# Finding the pressure that sets the c-axis Drude plasma energy of ZrH2 (I4/mmm)

For ZrH2 (I4/mmm) we seek the pressure that brings its c-axis Drude plasma energy to 3.817 eV, allowing a tolerance of 0.020 eV. The calculations are run with r2SCAN in the unnamed plane-wave code. Only the settings 0, 4, 8 and 16 GPa can be computed. Intermediate values are not available.

We begin at 4 GPa and obtain 3.936 eV. Too high so far. To learn which way the value moves, we add a run at 8 GPa, which yields 4.048 eV. A linear estimate from the last two runs puts the target at roughly -0.2 GPa. The nearest setting we can use is 0 GPa, and there the result is 3.820 eV. This is within the tolerance, so the search stops here.